Which crystal should we pick? The candidates are 10 crystals of two elements. The goal is a density of 3.884 g/cm³, within 0.300 g/cm³. We compute the density of each candidate separately, with PBEsol in VASP. We already know the mean atomic mass for every candidate. Here it is:

| candidate | mean atomic mass (u) |
|---|---|
| Cu5Au (P-62m) | 85.78 |
| TiTe (R-3m) | 87.73 |
| CsH (P2_13) | 66.96 |
| GaGe3 (Fm-3m) | 71.90 |
| RbZn (Fd-3m) | 75.42 |
| La2O3 (P-62m) | 65.16 |
| Ca3Hg (Cu3Au type) | 80.21 |
| WSe (zinc blende) | 131.41 |
| Mg3Cl (Cu3Au type) | 27.09 |
| AgAu (WC type) | 152.42 |

We can use a trend seen in crystals of two elements. Those with a higher mean atomic mass mostly have a higher density.

We begin with Ca3Hg. Its calculated density is 4.261 g/cm³.

Since the value exceeds the target, the next candidate should have a lower mean atomic mass. This is RbZn, at 75.42 u, which yields 3.700 g/cm³.

RbZn gives 3.700 g/cm³. That meets the target of 3.884 g/cm³. It took two runs.